Consider 17 crystals that contain selenium. Using PBEsol in GPAW, we calculate the minimum direct gap candidate by candidate until one reaches 4.235 eV within 0.090 eV. The crystal structures used here had been relaxed beforehand with another method, PBE.

The table below gives the mean atomic mass of each candidate, which is known in advance.

| candidate | mean atomic mass (u) |
|---|---|
| Sc2GeTe2Se2 (Imm2) | 82 |
| GaPSe4 (I-4) | 69 |
| Ca2SeSO6 (Pmn2_1) | 29 |
| Zn4Te2SeS (Pm) | 78 |
| CdPbSe2 (Pmn2_1) | 119 |
| Pb6Se5S (P2/m) | 139 |
| TaNbSe5 (Cm) | 96 |
| MgPb2Te2Se (P-3m1) | 129 |
| GeSn2Te2Se (P2_1/m) | 107 |
| Cd2SeS (Pmn2_1) | 84 |
| CaAl4PbSe8 (P422) | 70 |
| MgCd3Te2Se2 (P3m1) | 97 |
| SiSeS (I2_12_12_1) | 46 |
| Bi2Sb2Te5Se (Pm) | 138 |
| AlInCu2Se4 (P-3m1) | 73 |
| K8Te3Se (Pm-3m) | 65 |
| NaLiSe (half-Heusler) | 36 |

For crystals that contain selenium, earlier results indicate that mean atomic mass and minimum direct gap mostly run against each other. A higher mean atomic mass tends to mean a smaller value of minimum direct gap, and we let this steer the search. The first candidate is Cd2SeS, and its minimum direct gap comes out as 0.526 eV. Since the result is too low, we choose NaLiSe, whose mean atomic mass of 36 u is lower. The calculation gives 2.394 eV. We are below the target and therefore move to a lower mean atomic mass. For Ca2SeSO6, at 29 u, we find 4.259 eV. We have therefore found the crystal we were looking for, after three runs in total.